### Finding a crystal with a set formation energy among crystals of space group Pmn2_1

This search asks which of 13 crystals of space group Pmn2_1 has a formation energy of -1.225 eV/atom, within 0.090 eV/atom. We calculate the formation energy with PBE in the unnamed plane-wave code, one candidate at a time.

Each candidate already has a volume per atom from earlier calculations. The table collects these values.

| candidate | volume per atom (Å³) |
|---|---|
| SrTi2PbO6 | 12.33 |
| AgPtSnSb | 21.69 |
| FeNiB2 | 7.91 |
| NiPdSi2 | 13.71 |
| CoAgSn2 | 20.07 |
| OsBiP | 19.65 |
| ZrHfN | 15.89 |
| MgZnO2 | 12.25 |
| ScNbB2 | 12.23 |
| OsSbP | 18.34 |
| CaSO4 | 13.75 |
| OsAsP | 16.14 |
| AlCuS2 | 18.97 |

In earlier results, crystals of space group Pmn2_1 whose volume per atom is larger mostly show a formation energy that is higher. The choice of candidates relies on this. The first candidate is CaSO4, with a formation energy of -2.162 eV/atom. That is too low, so the next candidate has a larger volume per atom: OsSbP, at 18.34 Å³. It gives -0.219 eV/atom. A linear estimate from the last two results places the target near a volume per atom of 15.96 Å³. The closest remaining candidate is ZrHfN, at 15.89 Å³, which yields -1.222 eV/atom. The result falls within the tolerance of the target, so this crystal is the one sought, found after three runs.